# Finding the share of Zn replaced by Hg at which ZnTe (P6_422) has the desired lattice parameter a

The question is at which share of Zn replaced by Hg the lattice parameter a of ZnTe (P6_422) reaches 4.3254 Å, within 0.0010 Å. I answered it with r2SCAN calculations in the unnamed plane-wave code. The set of possible settings is fixed: 0, 3.7, 8.33 and 16.67 %.

Starting at 8.33 %, the result is 4.3188 Å. That is too low, and one run does not show which way to go, so the second run is at 0 %. It gives 4.2985 Å. That moved away from the target, so I switched to 16.67 %, on the opposite side, which gives 4.3254 Å. That is within the tolerance, so the search stops here.